## Finding the pressure that gives PbO (Pbcm) a target band gap

At which pressure does the band gap of PbO (Pbcm) reach 1.895 eV, within 0.010 eV? I answer this with rev-vdW-DF2 calculations in VASP. Only the settings 0, 1, 2, 3 and 4 GPa can be calculated here.

The first run, at 2 GPa, gives 1.860 eV. The result lies below the target, but the direction is not yet clear from one run, so I try 4 GPa. That gives 1.789 eV.

A linear estimate from the last two runs puts the target near 1.0 GPa, so I run at 1 GPa, the closest available setting. It gives 1.918 eV. None of the available settings gives a result within the tolerance. The target of 1.895 eV sits between the values for 1 GPa and 2 GPa, which are neighbours. Of the two, 1 GPa is closer, at 1.918 eV. Drawing a straight line between them, I estimate the target at about 1.4 GPa.